Calculations with MS-PBEl in VASP are used to locate the strain along [0001] under uniaxial stress at which the minimum direct gap of AlAgO2 (P6_3/mmc) reaches 2.3 eV to within 0.1 eV. Runs are limited to 0, +1, +2 and +3 %, and no intermediate settings are available.

Starting at +1 %, we obtain 2.6 eV. As the result is too high and the direction of change is not yet known, a second calculation follows at +3 %. It yields 2.3 eV. The result is within the tolerance of the target value, so no further runs are needed.